The search covers 15 crystals of space group R3m, with a target effective electron mass of 0.66 mₑ and a tolerance of 0.02 mₑ. Calculations are made with PBEsol in VASP, one candidate at a time.

For each candidate, the band gap from previous calculations is shown in the table below.

```
candidate,band gap (eV)
KNbO3,2.13
Zr2SnPbO6,2.56
Si7GeC8,1.42
MgZn3O4,0.99
Zn4HgSeS4,0.87
CsRbLiInCl6,3.34
CsRb7O4,0.54
Y2GaInN4,1.01
MgAlGa3CdSe8,0.56
InAgPt3O8,0.67
ZnTe,1.25
Ca3LaTa3O12,3.12
KAsCO,2.77
Zn4TeSe3,0.46
Al5BiSb4,0.87
```

The choice is guided by a trend seen in earlier results for crystals of space group R3m: the band gap and the effective electron mass mostly rise together.

1. First, MgZn3O4 is calculated. Its effective electron mass is 0.18 mₑ.
2. Since the value is too low, KAsCO is calculated next for its larger band gap of 2.77 eV. The result is 0.67 mₑ.

The crystal sought is thus identified after two runs.